# Finding the share of Ge replaced by Sb that gives Ge (Ia-3) a chosen lattice parameter a

The task is to find the share of Ge replaced by Sb at which the lattice parameter a of Ge (Ia-3) reaches 7.23 Å, within 0.01 Å. We answer this with PET-OMat-S calculations in UPET. The workflow can run calculations only at 0, 3.12, 6.25 and 12.5 %.

The first run, at 0 %, gives 7.04 Å.
Since the first run already sat at one end of the range and fell short, the search can only continue in one direction. The next run uses 6.25 % and returns 7.14 Å.
From a straight line through the last two points, the target should lie near 11.9 %. The nearest setting we can use is 12.5 %, and it gives 7.23 Å.
With that, the target is reached within the tolerance and the workflow stops.

The table below lists every run described above, in the order in which it was made.

| share replaced (%) | a (Å) |
|---|---|
| 0 | 7.04 |
| 6.25 | 7.14 |
| 12.5 | 7.23 |